### YScGa2O6 (P2_1/c): adjusting biaxial strain in the (001) plane to reach a required minimum direct gap

In this example, runs with LDA in VASP 6.6.1 are made at different settings of biaxial strain in the (001) plane until the minimum direct gap of YScGa2O6 (P2_1/c) lies within 0.01 eV of 2.40 eV. The crystal structures were relaxed beforehand with PBEsol. For this question, the available settings are -3, -2, -1 and 0 % only.

At 0 %, the starting point, the result is 2.25 eV. An extreme setting was used first, and the value it produced is below the target. Because no setting lies further out, the search proceeds inward to −2 %, which gives 2.40 eV. This is within the tolerance, so the search ends.